Problem: 14 crystals of space group R-3m are candidates for a volume per atom of 35.2 Å³, within 1.0 Å³. We calculate them one by one with PET-MAD-S 1.6+D3(BJ) in UPET 0.3.1. Each candidate's mean atomic mass is available from the start:

| candidate | mean atomic mass (u) |
|---|---|
| SrPbI2F2 | 98 |
| As2Te3 | 107 |
| KLaCl4 | 53 |
| Bi2TeI | 168 |
| Sb2Te3 | 125 |
| Bi2Te3 | 160 |
| KBiS2 | 78 |
| SiGe5N8 | 36 |
| LiSbBr4 | 75 |
| ZrNCl | 47 |
| In2S3 | 65 |
| NaInSe2 | 74 |
| CoAgO2 | 50 |
| KScS2 | 37 |

Guide: in earlier results for crystals of space group R-3m, the volume per atom is mostly larger where the mean atomic mass is higher. Candidate 1 is LiSbBr4, which gives 26.4 Å³. Too low, so the next pick has a higher mean atomic mass: Sb2Te3, 125 u, giving 32.9 Å³. Since the value is too low, Bi2Te3 follows, its mean atomic mass being higher at 160 u. It yields 35.0 Å³. This is the crystal sought, found after three runs.